Among 11 crystals that contain beryllium, we look for one whose volume per atom lies within 0.40 Å³ of 16.61 Å³. The calculations use VASP 6.6.1 at the PBE level, one candidate at a time.

Below, the candidates are listed together with their mean atomic mass, which is known beforehand.

| candidate | structure | mean atomic mass (u) |
|---|---|---|
| Be2As | R-3m | 31.0 |
| BeCdS4 | P-43m | 41.6 |
| Mg2BeS5 | P4/mmm | 27.2 |
| Sc4Be | Pm-3m | 37.8 |
| Be3B2Cl3 | P4/mmm | 19.4 |
| ZnBe2Se3 | P6_3mc | 53.4 |
| Be3Te4 | C2 | 76.8 |
| Be3Ga3C2 | P-6m2 | 32.5 |
| Be2P | P-6m2 | 16.3 |
| Be3Te2Se | I-4m2 | 60.2 |
| HfBe3 | Cu3Au type | 51.4 |

In earlier results for crystals that contain beryllium, crystals whose mean atomic mass is higher mostly have a volume per atom that is larger as well. This trend steers the search.

For the first candidate, Sc4Be, the result is 23.63 Å³.

Too high. The next choice is Be2P, whose mean atomic mass of 16.3 u is lower, and it yields 14.10 Å³.

From the last two results, a linear estimate places the target at about 22.0 u in mean atomic mass. Among those left, Be3B2Cl3 is nearest, with 19.4 u, and returns 16.03 Å³.

Too low. The next choice is Mg2BeS5, whose mean atomic mass of 27.2 u is higher, and it yields 17.07 Å³.

The search ends here without a match. On the basis of the results so far and the rule guiding the search, the wanted crystal should have a mean atomic mass between 19.4 u and 27.2 u, but none of the candidates not yet calculated falls in that range. The closest result was that of Mg2BeS5, at 17.07 Å³.